## Biaxial strain in the (001) plane required for a chosen minimum direct gap in Ag5PS4I2 (Amm2)

Target: a minimum direct gap of 2.408 eV for Ag5PS4I2 (Amm2), to within 0.004 eV, by varying the biaxial strain in the (001) plane. Calculations were done with HSE06@PBE in GPAW 26.7.0. The geometries used here come from an earlier relaxation with PBEsol. Only -1, 0, +1 and +2 % can be used as settings for the runs.

At 0 % the result is 2.432 eV.

Too high, but a single run gives no direction, so we added a run at -1 %. It gives 2.446 eV.

Linearly, the target should lie near +1.7 %. The closest setting available is +2 %, and it gives 2.365 eV.

Between 0 % and +2 % the target must be crossed, so +1 % comes next. It gives 2.405 eV.

This is close enough to 2.408 eV, and the search ends after four runs.

By interpolation, the value 2.408 eV itself lies at about +0.89 %.